The task is to find the biaxial strain in the (001) plane giving TaNb2CoRu8 (Cm) a density of 11.801 g/cm³, to within 0.010 g/cm³. Runs are done with MACE-MPA-0 in MACE. Runs are possible only at -1.5, -1, -0.5 and 0 %.

We start at 0 % and obtain 11.595 g/cm³.

The value so far is too low. Since stretching a crystal usually lowers its density, the next run used −1 %, which gave 11.736 g/cm³.

A straight line through the last two runs reaches the target at about −1.46 %. The nearest available setting, −1.5 %, gives 11.807 g/cm³.

The target, 11.801 g/cm³, is met within tolerance. Search complete.